At which pressure does the mean nearest-neighbour distance of TaNbP2 (P-6m2) come to 2.524 Å, within 0.003 Å? Calculations with PBE+rVV10L, performed in VASP, are used to answer this. Calculations are available only at the following settings: 0, 4, 8 and 16 GPa.

At 0 GPa, the initial run gives 2.541 Å.

With the result too high, the next setting is chosen on the side indicated by physics: pressure usually brings the atoms closer together. The run at 4 GPa returns 2.526 Å. This is within the tolerance of the target, and the search ends.